**Finding the share of Hf replaced by Sn that gives Hf3GeO8 (P-4m2) its wanted mean nearest-neighbour distance**

Which share of Hf replaced by Sn gives Hf3GeO8 (P-4m2) a mean nearest-neighbour distance of 1.833 Å, within 0.001 Å, is the question here, and calculations with PBEsol in VASP 6.6.1 settle it. Runs are available at 0, 33.3, 66.7 and 100 % and at no other settings.

The first run, at 33.3 %, gives 1.843 Å. This is too high, and a single run does not show which way to go, so a second run follows at 66.7 %. It gives 1.840 Å. We continue in the same direction to 100 %, since the last step did not go far enough. It gives 1.833 Å. With this result inside the tolerance, the search concludes.